Selection of a crystal with a given maximum zone-centre phonon frequency without LO shift from a set of crystals of space group P2_13

Which of 13 crystals of space group P2_13 has a maximum zone-centre phonon frequency without LO shift of 504.47 cm⁻¹, to within 20.00 cm⁻¹, is determined by calculating one candidate after another with PBEsol in VASP. For each candidate, the mean nearest-neighbour distance has been obtained in earlier calculations. These values are collected in the table below.

| candidate | mean nearest-neighbour distance (Å) |
|---|---|
| TcSi | 2.38 |
| IrSi | 2.47 |
| HfSO | 2.22 |
| AlPd | 2.55 |
| NiAsSe | 2.39 |
| CoSi | 2.30 |
| ZrSeS | 2.59 |
| NiBiSe | 2.51 |
| MgPt | 2.63 |
| CaPt | 2.90 |
| NaO3F | 1.78 |
| PdAsSe | 2.47 |
| ReSi | 2.40 |

Candidates were chosen with reference to earlier results for crystals of space group P2_13, which show that a larger mean nearest-neighbour distance mostly goes with a lower maximum zone-centre phonon frequency without LO shift.

A first calculation is performed for NiAsSe and yields a maximum zone-centre phonon frequency without LO shift of 253.39 cm⁻¹. With the result below the target, HfSO is selected next for its smaller mean nearest-neighbour distance of 2.22 Å. This yields 605.88 cm⁻¹. The straight line through the latest two results reaches the target near a mean nearest-neighbour distance of 2.27 Å. CoSi, whose mean nearest-neighbour distance of 2.30 Å is the closest of the remaining candidates, is calculated next and gives 440.83 cm⁻¹. The search for a crystal with 504.47 cm⁻¹ was ended after three runs. The results indicate that such a crystal should have a mean nearest-neighbour distance between 2.22 Å and 2.30 Å, yet the untried candidates all lie outside this range. The closest result is that of CoSi, 440.83 cm⁻¹.